Among 10 crystals of space group P3m1, we look for one with a mean nearest-neighbour distance of 2.63 Å, within 0.02 Å, calculating each candidate separately with PBE+rVV10L in VASP. For every candidate, the mean atomic mass is known in advance and given below.

```
candidate,mean atomic mass (u)
ReWTe2Se2,130.53
PtTeO,112.89
TaWTe2Se2,129.66
PtSnTe4,137.36
Re2SeS3,91.26
Mo2TeSeS2,77.10
Si2Pb,87.79
PtSnS4,73.67
CdSnSb2,118.66
PtSnSe4,104.95
```

Earlier results for crystals of space group P3m1 show that those with a higher mean atomic mass mostly have a larger mean nearest-neighbour distance. This guides the choice of candidates.

We start with Re2SeS3, which gives 2.42 Å.

To bring the value up, the search moves to a higher mean atomic mass. With 118.66 u, CdSnSb2 is chosen, and it gives 2.82 Å.

A linear estimate from the last two results places the target near a mean atomic mass of 105.64 u. The closest remaining candidate is PtSnSe4 (104.95 u), which yields 2.63 Å.

The result is close enough to 2.63 Å, so this crystal is the one the search was looking for.